**Screening of crystals of three elements for a target mean nearest-neighbour distance**

The task is to find, among 13 crystals of three elements, one with a mean nearest-neighbour distance of 2.028 Å within 0.040 Å. Candidates are calculated one by one with PBE in Quantum ESPRESSO.

For each candidate, the mean atomic mass is already available:

| candidate | mean atomic mass (u) |
|---|---|
| Sn5Te4S (I4/mmm) | 114 |
| Si3GeO8 (P3) | 24 |
| Ga5As3P2 (R3m) | 64 |
| LaPd2Si2 (I4/mmm) | 82 |
| ZrHfO4 (P-42_1m) | 56 |
| Sc3InN4 (I4/mmm) | 38 |
| TaVH (Fdd2) | 78 |
| Na2TiF6 (P-3m1) | 23 |
| TiAl3N4 (Pm-3m) | 23 |
| Tl3SbCl6 (Fm-3m) | 95 |
| Zr2SN (P4/mmm) | 57 |
| MgGeO2 (C2/m) | 32 |
| ZrCoSb (half-Heusler) | 91 |

Earlier results for crystals of three elements show that those with a higher mean atomic mass mostly have a larger mean nearest-neighbour distance. This guides the choice among the candidates.

The calculation for Ga5As3P2 comes first and yields 2.429 Å. This is too high, so the next candidate has a lower mean atomic mass: Sc3InN4, at 38 u. It gives 2.250 Å. The result is too high. A crystal with a lower mean atomic mass follows, Na2TiF6 at 23 u, and gives 2.003 Å. The result lies within the tolerance, so this crystal is the one sought. The search took three runs.